Selection of a crystal by minimum direct gap from crystals of two elements

This search looked for a minimum direct gap of 5.8 eV, within 0.2 eV, among 14 crystals of two elements. The minimum direct gap was computed candidate by candidate with LDA in FLEUR MaX-R8.1. The calculations used structures relaxed beforehand with PBEsol. Each candidate's mean atomic mass was available in advance and is tabulated here.

```
candidate     structure  mean atomic mass (u)
ZrO2             P2_1/c                 41.07
B2Te5              I4/m                 94.23
K2S        antifluorite                 36.75
GeC         zinc blende                 42.32
SiO2             P3_221                 20.03
SrH2               Pnma                 29.88
BN             wurtzite                 12.41
AgI            wurtzite                117.39
HfO2           I4_1/amd                 70.16
Na2O              Pn-3m                 20.66
Sn3N4             Fd-3m                 58.88
OsSi              P2_13                109.16
InP            wurtzite                 72.90
Si3N4             Fd-3m                 20.04
```

Among crystals of two elements, a higher mean atomic mass had mostly gone with a smaller minimum direct gap in earlier results. The search used this as a guide, within crystals of two elements only. Candidate 1, InP, gave a minimum direct gap of 0.5 eV. Below target, so the search moved to a lower mean atomic mass: BN (12.41 u) gave 8.2 eV. Linear estimate of the mean atomic mass at the target: about 31.26 u. Nearest remaining candidate: SrH2 (29.88 u). Result: 3.6 eV. A straight line through the last two results put the target at a mean atomic mass of about 21.52 u. Of the remaining candidates, Na2O came nearest (20.66 u) and gave 0.6 eV. The rule of thumb failed for Na2O, whose result lay further from the target. The mean atomic mass was therefore not the whole story, and the search proceeded. Since the value fell short of the target, SiO2 was chosen for its lower mean atomic mass of 20.03 u. Its result was 5.9 eV. The match was found here, after five runs.